Search over biaxial strain in the (0001) plane for a chosen mean nearest-neighbour distance of Co3Mo (P6_3/mmc)

The task is to find the biaxial strain in the (0001) plane at which Co3Mo (P6_3/mmc) has a mean nearest-neighbour distance of 2.4528 Å, to within 0.0009 Å. I use PBEsol in the unnamed plane-wave code for the runs. The workflow only runs at a fixed set of settings, so I can choose among -0.5, 0, +0.5 and +1 % and no other values.

The first run, at 0 %, gives 2.4624 Å. At this point the result was too high. It is known that stretching a crystal usually moves its atoms apart, so the next run used -0.5 % and gave 2.4530 Å. The value is within the tolerance, which completes the search in two runs.